Finding a crystal of chosen bulk modulus among crystals that contain sulfur

The aim is to find, among 9 crystals that contain sulfur, one with a bulk modulus of 98.52 GPa, to within 2.00 GPa. The bulk modulus is calculated with r2SCAN in the unnamed code, one candidate at a time.

The volume per atom of each candidate, from earlier calculations, is listed below.

```
candidate,structure,volume per atom (Å³)
ZnS,rock salt,16.21
Cu2ZnSnS4,I-42m,19.81
LuS,rock salt,19.25
Lu2SeS,P4/mmm,20.67
YS,rock salt,21.10
MgCd3S4,P-43m,24.67
MgCdS2,P-4m2,23.98
Mg3CdS4,P-43m,23.32
LaS,rock salt,25.53
```

The choice is guided by earlier results for crystals that contain sulfur: where the volume per atom is larger, the bulk modulus is mostly lower.

The search starts with Mg3CdS4, which gives 59.86 GPa. That is too low. The next candidate has a smaller volume per atom: LuS (19.25 Å³), which gives 111.39 GPa. By a linear estimate, the target corresponds to a volume per atom of about 20.27 Å³. Of the remaining candidates, Lu2SeS is closest at 20.67 Å³. Its result is 101.00 GPa. The straight line through the two latest results meets the target at a volume per atom near 21.01 Å³. The next candidate, YS (21.10 Å³), returns 100.02 GPa. This crystal is the one sought, and the search ends.